## Progress on matching a set minimum direct gap among crystals that contain oxygen

Our aim was to identify, among 10 crystals that contain oxygen, a crystal with a minimum direct gap of 6.10 eV to within 0.20 eV. Each candidate's minimum direct gap was calculated in turn with r2SCAN+D3(BJ) in VASP 6.6.1. Structural relaxation had already been carried out with PBE+D3(BJ) before these values were calculated. The mean atomic mass of every candidate is already known and is listed in the table below.

```
candidate  structure  mean atomic mass (u)
GaAgH4O4        P2/m                 24.56
Bi2SeO5         Aem2                 72.12
CdSnO2            Cm                 65.78
Li2TeO3         C2/c                 31.58
AlHO2         Cmc2_1                 15.00
AlHO2           Pnnm                 15.00
MgSn2O3       Cmc2_1                 51.62
LaBiS2O       P4/nmm                 85.60
Na2SnH6O6        R-3                 17.78
MgSn3O4         P4mm                 55.55
```

The selection was guided by the trend seen earlier for crystals that contain oxygen, in which a higher mean atomic mass mostly comes with a smaller minimum direct gap.

For Bi2SeO5, the first candidate, the minimum direct gap turned out to be 3.21 eV. The result was too low. We therefore chose a candidate with a lower mean atomic mass, Li2TeO3 with 31.58 u, and obtained 3.94 eV. That was lower than wanted, so the search continued with AlHO2 (Cmc2_1), which has a lower mean atomic mass at 15.00 u. Its result was 6.18 eV. With this result the sought crystal had been found, and no further candidates were examined.